**Adjusting the biaxial strain in the (11-20) plane to set the maximum zone-centre phonon frequency without LO shift of SiGe (wurtzite)**

The aim was to find the biaxial strain in the (11-20) plane that brings the maximum zone-centre phonon frequency without LO shift of SiGe (wurtzite) to 409.04 cm⁻¹, within a tolerance of 1.00 cm⁻¹, on the basis of PET-OMAD-S calculations carried out in UPET. Runs can be carried out only at -2.4, -1.2, 0, +1.2 and +2.4 %, with no intermediate settings.

A first calculation at 0 % gives a value of 400.29 cm⁻¹. This is too low, and since a single run does not show which direction to take, a second run was made at +1.2 %, giving 394.15 cm⁻¹. From a straight line through the last two points, the target should lie at roughly -1.7 %. The run at -1.2 %, the nearest setting available, yields 406.11 cm⁻¹. Moving in the same direction to -2.4 %, since the last step had not gone far enough, we find 411.29 cm⁻¹. Although the target of 409.04 cm⁻¹ falls between the results for -2.4 % and -1.2 %, which are neighbours among the available settings, neither lies within the tolerance. We therefore report -2.4 % as the closest setting, with 411.29 cm⁻¹. A straight line through the two results crosses the target at about -1.9 %.